Screening crystals of space group P6_3/mmc for a given elastic constant C33

Which of 14 crystals of space group P6_3/mmc has an elastic constant C33 of 43.86 GPa, within 10.00 GPa? We compute the elastic constant C33 one candidate at a time with WC in SIESTA.

From earlier calculations, the candidates have the following volumes per atom:

```
candidate,volume per atom (Å³)
C,5.769
Pd,14.652
Li3P,14.844
BaTiTe3,30.992
ZrAs,20.082
RbTlTe2,36.755
Ba3AgN,31.783
Ag,16.859
LuMg2,24.545
Si,20.371
Li3Sb,19.722
LaCuO2,17.798
Li3As,16.154
BaAgBi,32.149
```

Following earlier results for crystals of space group P6_3/mmc, in which a larger volume per atom mostly came with a lower elastic constant C33, the choice is made accordingly.

The first candidate is Ag, with an elastic constant C33 of 193.21 GPa. Since the value is too high, we pick Si with its larger volume per atom (20.371 Å³) and obtain 206.48 GPa. Si took the value further from the target despite its volume per atom, so the rule of thumb has limits here. We continue. Since the value is too high, we pick LuMg2 with its larger volume per atom (24.545 Å³) and obtain 88.00 GPa. Above the target, hence BaTiTe3 next, whose volume per atom of 30.992 Å³ is larger. Result: 74.69 GPa. Since the value is too high, we pick Ba3AgN with its larger volume per atom (31.783 Å³) and obtain 57.26 GPa. Too high. Next is BaAgBi, with the larger volume per atom of 32.149 Å³, giving 45.92 GPa. The result is within tolerance, so this is the crystal sought, and the search ends after six runs.